### Finding the pressure at which SrMnSn (P4/nmm) reaches a wanted lattice parameter c

I want the pressure at which SrMnSn (P4/nmm) has a lattice parameter c of 7.5992 Å, to within 0.0060 Å. To find it, I run r2SCAN calculations in VASP. For the calculations, I am limited to 0, 0.5, 1, 1.5 and 2 GPa.

I start at 0 GPa, which gives 7.6919 Å.

1 GPa is the next setting I try, because the value is too high and pressure usually shortens the lattice parameters. It yields 7.6296 Å.

A linear estimate from the last two runs puts the target at about 1.49 GPa. I use the nearest setting, 1.5 GPa, and obtain 7.6003 Å.

This is within the tolerance, so the search ends here after three runs.